Question: which of 12 crystals of space group F-43m has a volume per atom of 14.20 Å³, within 0.20 Å³? The volume per atom is calculated with PBEsol in VASP 6.6.1, one candidate at a time. Known mean atomic mass of the candidates:

```
candidate   mean atomic mass (u)
CaMgAl4O8                  21.45
TiCoNiRu                   66.64
Zn2AlPd                    66.04
SrCaZrSnO6                 43.36
MgTi4CdO8                  32.58
CaTaBiO6                   58.44
Li5AsO                     17.95
BaSrZnTeO6                 51.39
CaLiNbPbO6                 44.31
CsRbW4O12                  63.65
CaZrIr4                   150.03
Cu2AuSn                   110.69
```

The selection uses a trend seen in earlier results for crystals of space group F-43m: a higher mean atomic mass mostly comes with a larger volume per atom.

The search begins with SrCaZrSnO6, for which the calculated volume per atom is 13.57 Å³.

Since the result falls short of the target, the search turns to CaTaBiO6, whose mean atomic mass is higher, at 58.44 u. Its result is 14.38 Å³.

This crystal satisfies the tolerance for the target value 14.20 Å³, which ends the search after two runs.